The exercise asked at which number of layers the mean nearest-neighbour distance of GeS (Pnma) reached 2.444 Å, within 0.002 Å. Calculations with rev-vdW-DF2 in VASP 6.6.1 were used to answer it. Calculations were limited to the settings 1, 2, 3 and 5 layers.

The first run, at 2 layers, gave 2.436 Å. As the first value was too low and its trend unknown, a second run was made at 1 layer, which gave 2.417 Å. The direction had been wrong. A run at 5 layers, on the other side, gave 2.451 Å. With the target between the values at 2 layers and 5 layers, the next setting was 3 layers, in between. It gave 2.445 Å. The value was within the tolerance of the target, which ended the search.